At which biaxial strain in the (001) plane does the minimum direct gap of SiGeO4 (Pmn2_1) reach 2.51 eV, within 0.02 eV? This question is answered by calculations with PBEsol in VASP. The setup permits calculations at 0, +0.8, +1.6 and +2.4 %, and no other values can be chosen.

We begin at 0 % and obtain 2.89 eV. An initial value above the target, obtained at the limit of the range, left settings on only one side to try. Next was +0.8 %: 2.76 eV. The last two runs suggest, by a linear estimate, a setting of about +2.34 %. The closest one available is +2.4 %, and it yields 2.50 eV. This agrees with the target of 2.51 eV within the tolerance, which concludes the search after three runs.